Which of the films that contain silicon reaches the wanted ionisation energy

Which of 9 films that contain silicon has an ionisation energy of 5.142 eV, within 0.100 eV? The candidates were calculated one at a time with MS2 in GPAW to answer this. Each structure entered these calculations after a prior relaxation with PBEsol. Previous calculations supply the band gap for all candidates, listed in the table that follows.

| candidate | crystal structure | film | band gap (eV) |
|---|---|---|---|
| Si2GeC(11-20) | P3m1 | 3.4 Å | 0.150 |
| SiC(10-10) | wurtzite | 13.3 Å, H-capped | 2.956 |
| CsRbSiI5Br(010) | Imm2 | 11.9 Å | 0.795 |
| SiGe(11-20) | R-3m | 7.9 Å, H-capped | 1.578 |
| Si4GeC(11-20) | P3m1 | 3.6 Å | 0.720 |
| Si3Ge(11-20) | R3m | 3.9 Å, H-capped | 2.627 |
| Cs2SiF6(110) | Fm-3m | 9.4 Å | 7.015 |
| SiGe3(11-20) | P3m1 | 5.9 Å, H-capped | 2.361 |
| SiO2(100) | rutile | 10.5 Å | 5.262 |

Earlier results for films that contain silicon show that those with a larger band gap mostly have a higher ionisation energy, and this guided the choice of candidates.

CsRbSiI5Br(010) is taken first, and its ionisation energy comes to 5.767 eV. To bring the value down, the search moves to a smaller band gap and takes Si2GeC(11-20) (0.150 eV), which gives 4.589 eV. The two most recent results, joined by a straight line, point to a band gap near 0.453 eV, and Si4GeC(11-20), with 0.720 eV the closest of those left, gives 5.106 eV. This is the crystal that was sought, and the search ends here.